### Finding the pressure that gives Co2NiRuSi8 (Cm) a target mean nearest-neighbour distance

We determine the pressure at which Co2NiRuSi8 (Cm) has a mean nearest-neighbour distance of 2.269 Å. The tolerance is 0.002 Å. Calculations use PBEsol as implemented in GPAW. Calculations are available only at 0, 4, 8 and 12 GPa.

The first run, at 4 GPa, gives 2.298 Å.

The current result is too high. It is known that pressure usually brings the atoms closer together. This points to 12 GPa, which yields 2.270 Å.

The search is complete after two runs, as this result lies within the tolerance.